## Screening films with (11-20) faces by electron affinity

We look for a crystal with an electron affinity of 0.33 eV, within 0.08 eV. There are 13 films with (11-20) faces to choose from. Each candidate is calculated on its own, with PBE in GPAW 26.7.0. Structure relaxation was a separate step. It used another method, PBEsol. We already know the band gap of every candidate from earlier calculations:

```
candidate	crystal structure	film	band gap (eV)
InAlSb2(11-20)	R3m	4.5 Å	1.3
HgSe(11-20)	wurtzite	10.9 Å	0.6
Hg2TeSe(11-20)	R3m	11.2 Å	0.4
BeO(11-20)	wurtzite	10.8 Å	6.8
MgGeSe3(11-20)	R3c	9.9 Å	1.0
GeTe(11-20)	R3m	6.2 Å	0.6
HfSiC2(11-20)	R3m	9.8 Å	0.8
Pb2SeS(11-20)	P3m1	5.0 Å	1.7
ZnTe(11-20)	P6_422	7.8 Å	0.7
ZnHgSe2(11-20)	P3m1	4.1 Å	2.2
MgZnS2(11-20)	R3m	7.8 Å	2.9
AlGaBi2(11-20)	P3m1	11.2 Å	0.5
In2SbP(11-20)	R3m	8.7 Å	1.0
```

We use a trend from earlier results. In films with (11-20) faces, a larger band gap usually comes with a smaller electron affinity. We start with HfSiC2(11-20). Its electron affinity comes out as 2.93 eV. The result is too high, so we go to a larger band gap. The next candidate is BeO(11-20) (band gap 6.8 eV). We get 0.30 eV. So this crystal is the one we wanted. We stop.